This work finds, by MACE-MPA-0 calculations with MACE 0.3.16, the pressure for which the density of Ga2PN (P-4m2) equals 4.994 g/cm³ to within 0.020 g/cm³. The accessible settings are limited to 0, 2, 4 and 8 GPa.

At 0 GPa, the initial calculation yields 4.757 g/cm³.

The value so far is too low. Since pressure raises the density, the next run uses 4 GPa and gives 4.990 g/cm³. This value is within the tolerance, and the search stops here after two runs.